### Finding the share of Pb replaced by Al at which Pb (fcc) reaches a set volume per atom

For Pb (fcc), find the share of Pb replaced by Al at which the volume per atom comes to 24.61 Å³ within 0.80 Å³. Each run is a calculation with PET-MAD-S 1.6 in UPET. At settings other than 0, 25, 50, 75 and 100 %, no runs are possible.

To begin, 0 % is tried, giving 31.27 Å³.

At the outermost setting the value was already too high. The remaining settings therefore all lie on one side, and 25 % comes next, giving 28.75 Å³.

The straight line through the last two points meets the target near 66 %. Next, then, is 75 %, with 20.12 Å³.

From the last two runs, a linear estimate gives about 49 %. Of the settings available, 50 % is nearest: 24.29 Å³.

The search therefore ends here, after four runs, with a result close enough to 24.61 Å³.